For AuSbPBr (P3m1), the pressure giving a lattice parameter c of 17.551 Å, to within 0.006 Å, was sought through a series of calculations with PBE+D3(BJ) in VASP. Only the settings 0, 0.5, 1 and 2 GPa were open to calculation.

The run at 0 GPa came first and gave 17.683 Å. 0.5 GPa was tried next and gave 17.644 Å. It had been chosen because the value was too high and because pressure usually shortens the lattice parameters.

A straight line through the last two runs reached the target at about 1.69 GPa. The nearest available setting, 2 GPa, gave 17.554 Å. The result lay within the tolerance around the target of 17.551 Å, so no further run was made.